### Screening of crystals of space group R3m that contain sulfur for a target density

A density of 5.1 g/cm³, to within 0.1 g/cm³, is sought among 8 crystals of space group R3m that contain sulfur. One candidate at a time is calculated with SCAN in VASP.

Known values of the mean atomic mass are given for all candidates in the following table.

\begin{tabular}{lr}
\hline
candidate & mean atomic mass (u) \\
\hline
Cd2SeS & 84.0 \\
GeSnSeS & 75.6 \\
Mg2SeS & 39.9 \\
Pb5Se4S & 138.4 \\
CdHgSeS & 106.0 \\
SnPbSeS & 109.2 \\
GeS & 52.3 \\
ZnAlPS & 38.8 \\
\hline
\end{tabular}

The choice is guided by earlier results for crystals of space group R3m that contain sulfur, in which the density is mostly higher where the mean atomic mass is higher. Starting with ZnAlPS, the result is 3.2 g/cm³. Since the result is too low, a higher mean atomic mass is required. The candidate GeSnSeS (75.6 u) gives 5.1 g/cm³. This crystal is accordingly taken as the one that was looked for, and no further crystals are examined.